This search fixes the biaxial strain in the (0001) plane for which BN (P-6m2) reaches a Poisson's ratio of 0.2340, give or take 0.0050. Calculations: rev-vdW-DF2, Quantum ESPRESSO. We can run the calculations only at -0.8, 0, +0.8 and +1.6 %.

First run at +0.8 %: 0.1988. Below target, direction unknown. Second run at 0 %: 0.2204.

Drawing a straight line through the last two points puts the target near -0.50 %. At -0.8 %, the nearest option, we obtain 0.2435. The search ends here without a setting that fits. Results for -0.8 % and 0 % lie on either side of 0.2340, and neither is close enough. Of the two, -0.8 % is closest, giving 0.2435. Interpolating linearly between them gives about -0.47 %.